Screening films that contain phosphorus for their ionisation energy

Using PBEsol in Quantum ESPRESSO 7.5, we calculate the ionisation energy of 11 films that contain phosphorus one by one until a value of 5.40 eV, within 0.03 eV, is found. The following table gives the mean nearest-neighbour distance for each candidate. All values come from earlier calculations.

```
candidate         crystal structure    film  mean nearest-neighbour distance (Å)
Ga3AsP2(100)                   Imm2   3.9 Å                               2.3102
AlGa2In2P5(010)                Imm2   4.0 Å                               2.3359
AlInP2(11-20)                   R3m   4.0 Å                               2.3515
BaLi4P2(110)               I4_1/amd   8.2 Å                               2.4388
InP(110)                zinc blende   8.3 Å                               2.5211
AlGaIn2P4(010)                   Cm   6.0 Å                               2.3824
AlIn2P3(010)                   Imm2  18.2 Å                               2.4220
GaIn2AsP2(11-20)               P3m1   6.2 Å                               2.4605
Al3Ga2P4N(010)                   Cm   5.6 Å                               2.1498
Ga2InAs2P(100)                I-4m2   8.1 Å                               2.4310
Sb2PClO(100)                 P4/nmm   3.9 Å                               2.3774
```

For films that contain phosphorus, earlier results indicate that the ionisation energy is mostly lower where the mean nearest-neighbour distance is larger. The choice of candidates follows this trend. Our first calculation is for Al3Ga2P4N(010), and the result is 5.54 eV. This is too high, so the next candidate should have a larger mean nearest-neighbour distance. We take Ga3AsP2(100), with a mean nearest-neighbour distance of 2.3102 Å, and obtain 5.46 eV. From a straight line through the two latest results, the target should be near a mean nearest-neighbour distance of 2.4305 Å. The nearest candidate left is Ga2InAs2P(100), at 2.4310 Å, with a result of 4.90 eV. The linear estimate from the last two results is a mean nearest-neighbour distance of about 2.3231 Å. Among the remaining crystals, AlGa2In2P5(010), with 2.3359 Å, is nearest, and its value is 5.41 eV. Since the result falls within the tolerance, the search ends with this crystal.